For NaLaCd4P4 (P2/m), we look for the share of Cd replaced by Zn that brings the volume per atom to 19.67 Å³, within 0.20 Å³. Each run uses PET-MAD-S 1.6 in UPET. The runs are limited to 0, 25, 50, 75 and 100 %, and nothing in between.

At 25 %, our first calculation gives 22.34 Å³. We're above the target, but with a single run we can't tell which direction helps. So we run at 75 % and get 20.43 Å³. Fitting a straight line to the last two results, we land at roughly 95 %. The closest setting is 100 %, and there we get 19.64 Å³. This one lands close enough to 19.67 Å³, inside the tolerance, and the search ends.